Among 11 films that contain oxygen, we look for one with an ionisation energy within 0.100 eV of 6.094 eV. Calculations with LDA in the unnamed code are run for one candidate at a time.

The mean nearest-neighbour distance of the candidates, from earlier calculations, is as follows.

| candidate | crystal structure | film | mean nearest-neighbour distance (Å) |
|---|---|---|---|
| NaNbO3(11-20) | R3c | 5.4 Å | 1.95 |
| LaYO3(001) | C2/m | 5.7 Å | 2.24 |
| MgV2O6(110) | C2/m | 6.4 Å | 1.72 |
| ZrTi3O8(100) | Cmmm | 9.7 Å | 1.88 |
| CaMoO4(001) | I4_1/a | 13.8 Å | 1.86 |
| La3LuO6(010) | Cm | 7.7 Å | 2.21 |
| LuTaO4(010) | Pc | 10.1 Å | 1.96 |
| SiO2(101) | rutile | 9.0 Å | 1.71 |
| BaBiClO2(100) | Cmcm | 11.6 Å | 2.40 |
| HfO2(100) | P4_2/nmc | 7.1 Å | 1.99 |
| Li2SiO3(110) | Cmc2_1 | 4.6 Å | 1.66 |

The choice is guided by earlier results for films that contain oxygen, in which a larger mean nearest-neighbour distance mostly comes with a lower ionisation energy.

The first candidate is ZrTi3O8(100), with an ionisation energy of 7.616 eV. The value exceeds the target, which points to a crystal with a larger mean nearest-neighbour distance. La3LuO6(010) has 2.21 Å, and its calculation gives 4.362 eV. From a straight line through the two latest results, we expect the target near a mean nearest-neighbour distance of 2.03 Å. The nearest remaining candidate is HfO2(100), with 1.99 Å, which gives 6.065 eV. Its value matches the target of 6.094 eV within the tolerance, and the search stops after three runs.